At which biaxial strain in the (001) plane does the band gap of Zn2GaPN4 (I-4) come to 4.10 eV, within 0.01 eV? The question was answered with M06-SX calculations carried out in VASP. The geometries were taken from an earlier relaxation with HSE06. Runs are available at 0, +1, +2 and +3 % and at no other settings, which means the setting in question can only be one of these.

The first run, at +3 %, gives 4.02 eV. With the first run placed at an extreme setting and its result too low, the remaining choices all lay on one side of it. The search therefore continued with +2 %, and the result there was 4.10 eV. The result is within the tolerance of the target, which concludes the search.